Finding the share of Zn replaced by Hg that gives ZnTe (zinc blende) a chosen maximum zone-centre vibration frequency

We want the share of Zn replaced by Hg at which ZnTe (zinc blende) has a maximum zone-centre vibration frequency of 182 cm⁻¹, within 1 cm⁻¹. To find it, runs are made with PBEsol in Quantum ESPRESSO 7.5. Runs are possible at 0, 25, 50, 75 and 100 % and at no other settings.

The search starts at 50 %. The result there is 175 cm⁻¹. This is below the target. With only one result, the direction is not yet known, so a second run at 25 % is needed. It yields 182 cm⁻¹. The value lies inside the tolerance, so the search finishes with two runs.